### Which share of Ga replaced by Al brings Ga4GeSb2Te (I-42m) to the wanted Debye temperature

The question was at which share of Ga replaced by Al the Debye temperature of Ga4GeSb2Te (I-42m) reaches 245.4 K, within 2.0 K. I answered it with MACE-MPA-0 calculations in MACE 0.3.16. Runs are possible at 0, 25, 50, 75 and 100 % and at no setting in between.

First I tried 100 % and got 265.5 K. After the first result came back too high at an end of the range, the search could only go one way. 75 % was next in line and returned 255.4 K. A straight line through the last two runs reaches the target at about 50 %. The nearest setting available is 50 %, which gave 246.2 K. That was close enough, so the search ended after three runs.